## Finding the pressure that gives TiNbPb2O6 (P4/mmm) the wanted lattice parameter a

The goal is a lattice parameter a of 3.9852 Å for TiNbPb2O6 (P4/mmm), within 0.0030 Å. We change the pressure and calculate the lattice parameter a with PBEsol, using Quantum ESPRESSO. Only the settings 0, 2.5, 5 and 10 GPa can be used for the runs.

At 5 GPa, the first run gives 3.9524 Å. The current value is too low. Because pressure usually shortens the lattice parameters, the next setting is 0 GPa. This run gives 3.9847 Å. That meets the target of 3.9852 Å. No more runs are needed.